Biaxial strain in its plane and the maximum atomic spin moment of ZrHfVSe6 (single layer)

We seek the biaxial strain in its plane at which ZrHfVSe6 (single layer) has a maximum atomic spin moment of 1.726 μB, within 0.004 μB. The answer comes from PW91 calculations in VASP. A separate relaxation with PBEsol gave the crystal structures used here. The available settings are 0, +0.5, +1 and +2 %. No others can be used.

First, a run at 0 %. It gives 1.696 μB. The search started from an extreme setting. That run gave a value that was too low. All remaining settings therefore lie on one side. The next choice was +0.5 %, which gave 1.725 μB. The value falls within the tolerance. The search took two runs in all.